The aim is the biaxial strain in the (001) plane at which the mean nearest-neighbour distance of Mg2C3 (Pnnm) comes to 1.668 Å, within 0.001 Å. The runs use HSE06 in VASP 6.6.1. No setting other than -3.6, -2.4, -1.2 and 0 % can be run.

At −1.2 %, the first run yields 1.660 Å.

It is known that stretching a crystal usually moves its atoms apart. The value so far is too low, so the search continues with 0 %, which yields 1.668 Å.

At 0 %, the value of 1.668 Å meets the target of 1.668 Å. The search took two runs.